## Selecting from crystals that contain zinc a crystal with a chosen minimum direct gap

Among 11 crystals that contain zinc, we look for one whose minimum direct gap is 3.87 eV, to within 0.06 eV. Each candidate is calculated in turn with PBE+D3(BJ), using CP2K 2026.2. A word on the structures: they were relaxed with PBE before the calculations reported here. The following table lists the known mean atomic mass of every candidate.

```
candidate	structure	mean atomic mass (u)
ZnAl2O4	spinel	26.2
MgZn2Cd3O6	Cm	49.0
ZnCdSn2O6	R3	51.1
ZnS	zinc blende	48.7
ZnGeN2	Pna2_1	41.5
Zn3GaInO6	R3m	43.3
Zn5Te2Se2S	R3m	77.2
Cs2Zn3TeN2	P6/mmm	77.2
ZnS	NiAs type	48.7
K6ZnTe4	P6_3mc	73.7
ZnAlGaO4	R3m	32.3
```

For crystals that contain zinc, previous results indicate that the mean atomic mass and the minimum direct gap tend to move in opposite directions, those with a higher mean atomic mass mostly having a smaller minimum direct gap. We use this to pick candidates.

Starting with ZnS (NiAs type), we find a minimum direct gap of 1.47 eV. To bring the value up, we move to a lower mean atomic mass and take ZnAlGaO4, at 32.3 u. The calculation gives 1.73 eV. Since the value is too low, the next candidate is ZnAl2O4, with a lower mean atomic mass of 26.2 u. Its result is 3.84 eV. The search ends with ZnAl2O4, whose value of 3.84 eV is close enough to 3.87 eV. It took three runs.